The question was which of 9 crystals that contain selenium had a minimum direct gap of 1.7 eV, within 0.1 eV. The minimum direct gap was calculated with HSE06 in VASP, one candidate at a time. The calculations started from structures that had already been relaxed with rev-vdW-DF2.

The table below lists the mean atomic mass of the candidates, which was known before the search began.

| candidate | structure | mean atomic mass (u) |
|---|---|---|
| WMo3Te6Se2 | P3m1 | 116.3 |
| MnPSe3 | C2/m | 64.6 |
| Ge4TeSeS2 | Pm | 70.2 |
| WMo3Se8 | P-6m2 | 92.0 |
| W2Mo2TeSe7 | P3m1 | 103.3 |
| TiSn3SeS7 | P3m1 | 58.9 |
| Pb2TeSe | P4/mmm | 155.2 |
| AlSiSe | R-3m | 44.7 |
| GeSb2Te3Se | Pm | 111.1 |

Among crystals that contain selenium, a higher mean atomic mass had mostly gone with a smaller minimum direct gap in earlier results. The choice of candidates followed this trend.

The search began with WMo3Te6Se2, which gave 1.3 eV. This was too low, so a crystal with a lower mean atomic mass was taken next: WMo3Se8, whose mean atomic mass was 92.0 u. It gave 1.7 eV. The crystal examined last was accordingly the one being looked for.